We look among 12 crystals of space group Cm for an effective hole mass of 2.36 mₑ, within 0.08 mₑ. The effective hole mass is computed for a single candidate at a time, using PBE in VASP.

The band gap of every candidate is already known from earlier calculations. Here they are.

| candidate | band gap (eV) |
|---|---|
| MgSn2Pb2Te2Se3 | 0.420 |
| Al2B4P5N | 0.952 |
| MnCd5Te4Se2 | 0.453 |
| WMoPb4O10 | 3.043 |
| Al3GaAs3P | 1.393 |
| Al5In2As6P | 1.008 |
| Nb2O5 | 2.530 |
| Si4SnC5 | 1.042 |
| Al2InSbAs2 | 0.582 |
| Mg3Hg3Se5S | 0.319 |
| BeCdSeS | 1.656 |
| CdSn5O6 | 0.496 |

Earlier results give a useful hint, at least for crystals of space group Cm. The band gaps and effective hole masses mostly move together. So a candidate with a larger band gap likely has a larger effective hole mass.

We start with MgSn2Pb2Te2Se3. The result is 0.14 mₑ. That falls short. Next is WMoPb4O10, whose band gap is larger at 3.043 eV. The calculation yields 2.41 mₑ. This is the crystal the search was looking for.